A crystal with a minimum direct gap of 3.53 eV, within a tolerance of 0.10 eV, is sought among 11 crystals of three elements. Calculations are performed one crystal at a time, with AM05+U in VASP.

The table below lists the candidates together with their mean atomic mass, which is available beforehand.

```
candidate,structure,mean atomic mass (u)
Cd5Te3Se2,I-4m2,110
ZnSiO3,Amm2,28
BaSr3O4,Pm-3m,58
SrTiO3,I4/mcm,37
Sr3CaO4,Pm-3m,46
Zn2CdTe3,P3m1,104
ZnGeO3,Amm2,37
MgZnO2,P4/mmm,30
Ni2AsBr,P-4m2,68
WMoO6,P4/mmm,47
Zn2CdS3,P3m1,57
```

The choice of candidates is guided by earlier results for crystals of three elements, in which a higher mean atomic mass mostly goes with a smaller minimum direct gap. Starting with Zn2CdS3, a value of 1.77 eV was obtained. To bring the value up, the next pick had a lower mean atomic mass. It was ZnSiO3, whose mean atomic mass was 28 u, and the result was 3.53 eV. The result lies within the tolerance, and the crystal is taken as the one that was looked for.